A search of crystals of space group R-3 for a prescribed mean nearest-neighbour distance

Calculations with PET-MAD-S 1.6 in UPET are used to find, among 12 crystals of space group R-3, one with a mean nearest-neighbour distance of 1.541 Å within 0.040 Å. Each calculation treats a single candidate. Known values of the mean atomic mass for the candidates are as follows.

| candidate | mean atomic mass (u) |
|---|---|
| LiBiBr6 | 86.92 |
| TlAsF6 | 49.16 |
| MgHfF6 | 39.60 |
| LiBiF6 | 41.24 |
| LiBiCl6 | 53.58 |
| Na2TaNbO6 | 41.58 |
| In7CCl12 | 62.06 |
| BaZrB2O6 | 34.62 |
| BaBiO3 | 78.86 |
| ZrTeH2O6 | 31.68 |
| NaTaO3 | 50.39 |
| CaPdBr6 | 78.24 |

For crystals of space group R-3, previous calculations indicate that the mean nearest-neighbour distance is mostly larger where the mean atomic mass is higher. The candidates are selected on this basis.

LiBiCl6 is calculated first and gives 2.517 Å.

Too high a result calls for a lower mean atomic mass. The candidate ZrTeH2O6, at 31.68 u, gives 1.558 Å.

This crystal is therefore the one sought, and the search ends.